Which strain along [0001] under uniaxial stress gives MgGeN2 (P3m1) a density of 4.367 g/cm³, within 0.009 g/cm³? Runs with LDA in CP2K settle it. The available settings are -1.5, 0, +1.5 and +3 %, and no others.

We start at -1.5 % and obtain 4.480 g/cm³. The current result is too high. Because stretching a crystal usually lowers its density, the step goes to +1.5 %. It gives 4.395 g/cm³. A straight line through the last two results points to roughly +2.5 %. We take +3 %, the nearest setting available, and get 4.349 g/cm³. Between the neighbouring settings +1.5 % and +3 % the result passes 4.367 g/cm³, yet both miss the tolerance. The nearer is +3 % at 4.349 g/cm³, and interpolating between them gives roughly +2.4 %.